The task is to find, among 8 crystals of the NiAs type, a crystal whose shear modulus is 34 GPa, to within 6 GPa. Each candidate is calculated in turn with PET-OMAD-S in UPET 0.3.1.

We begin with what is already known. Earlier calculations provide the mean nearest-neighbour distance for every candidate, and these values are collected here.

```
candidate,mean nearest-neighbour distance (Å)
CoBi,2.6379
VN,2.0464
BiSb,3.1693
SiGe,2.6016
NbP,2.5247
PtBi,2.8066
PtSi,2.5126
TiO,2.1353
```

Among crystals of the NiAs type, earlier results show a general pattern: where the mean nearest-neighbour distance is larger, the shear modulus is mostly lower. This helps guide the search.

The search starts with NbP, which gives 104 GPa. This is too high, so a crystal with a larger mean nearest-neighbour distance comes next: CoBi, with 2.6379 Å. It gives 56 GPa. Too high. PtBi, with a larger mean nearest-neighbour distance of 2.8066 Å, comes next. It yields 31 GPa. This crystal therefore meets the target, and the search stops after three runs.